**Thickness of a hydrogen-capped film with (110) faces required for a target minimum direct gap in C (diamond)**

The question is which thickness of a hydrogen-capped film with (110) faces brings the minimum direct gap of C (diamond) to 2.01 eV, with a tolerance of 0.01 eV. It is answered with PBEsol calculations in GPAW. Only the following settings can be computed: 3.8, 10.1, 16.4 and 22.7 Å.

Starting at 22.7 Å, the result is 1.97 eV.

Starting from an extreme setting gave a value that is too low. That leaves settings on one side only, and the next run, with 10.1 Å, gives 2.10 eV.

Runs at 10.1 Å and 22.7 Å lie on either side of the target, so 16.4 Å is tried in between, giving 2.00 eV.

With this result the target of 2.01 eV is met within the tolerance, after three runs in total.